Setting the volume per atom of Sc5GaIn2N8 (Cm) by adjusting the strain along [100] under uniaxial stress

Using PET-OMAD-S+D3(BJ) in UPET 0.3.1, I searched for the strain along [100] under uniaxial stress at which Sc5GaIn2N8 (Cm) has a volume per atom of 10.99 Å³, within 0.01 Å³. The available runs are at -0.75, 0, +0.75 and +1.5 %, and computing at any other setting was not possible.

First try: 0 %, which gives 11.03 Å³. The value so far is too high. Since stretching a crystal usually gives it more volume, the next setting to try is -0.75 %, which gave 10.99 Å³. Close enough: the result is within tolerance, and two runs were needed in total.